The task is to find, among 10 crystals of three elements, one whose minimum direct gap is 3.2 eV, within 0.1 eV. I calculate candidates one by one with GFN1-xTB in tblite 0.8.0. The geometries are those relaxed with r2SCAN, a separate step with another method. The table below lists the mean atomic mass of each candidate, which is already known.

```
candidate        mean atomic mass (u)
ZrTi3S8 (C222)                     41
ZrSi7C8 (P3m1)                     24
Si4GeC5 (Imm2)                     25
Si7PbC8 (P3m1)                     31
Si7SnC8 (P3m1)                     26
Y3Si6N11 (P4bm)                    29
Si6SnC7 (R3m)                      27
HfSi7C8 (R3m)                      29
Si7GeC8 (P3m1)                     23
Si4SnC5 (Imm2)                     29
```

Among crystals of three elements, a higher mean atomic mass mostly goes with a smaller minimum direct gap, according to earlier results. That guides which candidate I try.

1. I start with Si4SnC5, which gives 1.8 eV.
2. The result falls short, so a crystal with a lower mean atomic mass comes next. For ZrSi7C8 (24 u) I get 1.0 eV.
3. Against the rule of thumb, ZrSi7C8 takes me further from the target. Clearly more than the mean atomic mass matters. Since the result lies below the target, I pick Si7GeC8, whose mean atomic mass is lower at 23 u. It gives 3.1 eV.

It falls within the tolerance, so this crystal is the one, found after three runs.